We wish to determine the biaxial strain in the (100) plane that brings the density of In2SiGeO7 (Cm) to 5.405 g/cm³, to within 0.008 g/cm³. The calculations are made in the unnamed plane-wave code with r2SCAN. The calculations can be carried out only at the following settings: -1.5, -0.75, 0, +0.75 and +1.5 %.

A first calculation is made at 0 %. The result is 5.362 g/cm³. The value so far is too low. We know that stretching a crystal usually lowers its density, so the next setting to try is -0.75 %. It gives 5.405 g/cm³. This lies within the tolerance, and we stop the search at this point.